Exercise: at which share of C replaced by Si does the Young's modulus of TaC (rock salt) reach 235.04 GPa, within 8.00 GPa? We answer this with MACE-MPA-0 calculations in MACE 0.3.16. Consider only 0, 25, 50, 75 and 100 %, since runs at any other setting are not possible here.

Start with 0 %. The result is 541.23 GPa.

The first value is too high, and it was obtained at an end of the range. Only one direction is left. Setting 25 % gives 470.90 GPa.

Right direction, too small a step. At 75 % the calculation gives 257.26 GPa.

The change was in the right direction but insufficient. Continuing to 100 % gives 237.47 GPa.

The result is within the tolerance of the target value, so no further run is needed. The search took four runs.